Target: a volume per atom of 32.6 Å³, within 0.1 Å³, for Cs4Au6S5 (P31m). Setting varied: biaxial strain in the (0001) plane. Method: PET-MAD-S 1.6+D3(BJ) in UPET. Only the settings 0, +1.5, +3 and +4.5 % can be computed.

At 0 %, the first run yields 31.6 Å³.
So far the result is too low. Because stretching a crystal usually gives it more volume, the search moves to +3 %. The result there is 32.2 Å³.
The linear estimate from the last two runs is about +5.0 %. The closest setting available is +4.5 %, which gives 32.5 Å³.
The value falls within the tolerance, and no further runs are needed.